Search over biaxial strain in the (0001) plane for the mean nearest-neighbour distance of In2BAs3 (P3m1)

Calculations with PBE in VASP 6.6.1 determine the biaxial strain in the (0001) plane at which the mean nearest-neighbour distance of In2BAs3 (P3m1) comes to 2.397 Å, within 0.001 Å. Runs are available only at 0, +1, +2 and +3 %.

The first run, at 0 %, gives 2.389 Å. So far the value was too low. The next setting, +2 %, lies on the side indicated by the fact that stretching a crystal usually moves its atoms apart. Its result was 2.406 Å. By a straight line through the two latest values, the target lies at about +0.9 %. At +1 %, the nearest setting, the result is 2.397 Å. The value is close enough to the target, so no further run is needed. The search took three runs.

All runs are listed below in the order in which they were carried out.

| strain (%) | mean nearest-neighbour distance (Å) |
|---|---|
| 0 | 2.389 |
| 2 | 2.406 |
| 1 | 2.397 |